Objective: find the pressure at which the mean nearest-neighbour distance of Pt2Si (P6_3/mmc) reaches 2.4857 Å within 0.0003 Å. Each run is a PBEsol calculation in Quantum ESPRESSO. Runs are available only at the following settings: 0, 4, 8, 12 and 16 GPa.

Starting at 0 GPa, the result is 2.4963 Å. As pressure usually brings the atoms closer together, a value that is too high indicates on which side to continue. The next run uses 8 GPa and yields 2.4855 Å. The search is terminated: the tolerance is satisfied after two runs.